Which biaxial strain in the (010) plane gives Y2SiGeO7 (Cm) a band gap of 6.193 eV, within 0.003 eV? Calculations with HSE06@PBE, carried out in GPAW 26.7.0, settle this. The geometries used here come from an earlier relaxation with PBE. The accessible settings are limited to -1, -0.5, 0, +0.5 and +1 %.

At 0 %, the first calculation gives 6.168 eV. This value is too low. One run does not show which way to move, so a second run is made at +1 %. It gives 6.082 eV. Drawing a straight line through the two latest points places the target near -0.29 %. The run is made at -0.5 %, the nearest available setting, and gives 6.184 eV. The last change brought the value closer without reaching the target. A further step to -1 % gives 6.200 eV. The search ends without a setting inside the tolerance. The target of 6.193 eV falls between the results for the adjacent settings -1 % and -0.5 %. The better of these is -1 %, which gives 6.200 eV. Interpolating linearly between them gives roughly -0.78 %.